The question is at which pressure the volume per atom of SiO2 (rutile) comes to 7.805 Å³, within 0.020 Å³. It is settled by PBE calculations run in Quantum ESPRESSO. Possible settings: 0, 3, 6, 9 and 12 GPa only.

A first calculation at 3 GPa yields 7.966 Å³. Current result too high, and pressure lowers the volume per atom, so the search moves to 6 GPa. Result: 7.882 Å³.

A linear estimate from the last two runs points to about 8.7 GPa. The closest available setting, 9 GPa, gives 7.804 Å³. This is within the tolerance, so the search ends.